This section finds the pressure that gives Au5Sn (R32) a maximum zone-centre phonon frequency without LO shift of 150 cm⁻¹. The tolerance is 3 cm⁻¹. HSE06 calculations in the unnamed plane-wave code are used. The choice of setting is limited to 0, 5, 10, 15 and 20 GPa.

A first calculation at 0 GPa yields 130 cm⁻¹.
The starting setting was at the edge of the range, and its value is too low. So the search can only move one way. Next is 5 GPa, with a result of 145 cm⁻¹.
The last step went the right way but not far enough. The next run is at 15 GPa. It gives 169 cm⁻¹.
The results at 5 GPa and 15 GPa bracket the target. We run at 10 GPa and get 158 cm⁻¹.
Between 5 GPa and 10 GPa there is no further setting to try. Their results enclose 150 cm⁻¹, yet neither is within the tolerance. The closer one is 5 GPa, at 145 cm⁻¹. A linear estimate places the target near 6.9 GPa.